The aim here is to find the thickness of a film with (11-20) faces at which the ionisation energy of LiGaSe2 (R3m) equals 5.551 eV to within 0.030 eV. The calculations use PBEsol as implemented in VASP. The geometries had been optimized with PBE prior to the calculations reported here. Calculations are available only at 4.1, 8.1, 12.2 and 16.2 Å.

The initial run is made at 8.1 Å and gives 5.769 eV.
This is too high, and a single run does not show which direction lowers it, so a second run is made at 4.1 Å. It gives 6.300 eV.
The last step went in the wrong direction, so the next run is made on the other side, at 16.2 Å. It gives 5.489 eV.
Because the target lies between the values at 8.1 Å and 16.2 Å, the search continues at 12.2 Å, where the result is 5.570 eV.
With this result inside the tolerance, the search is complete.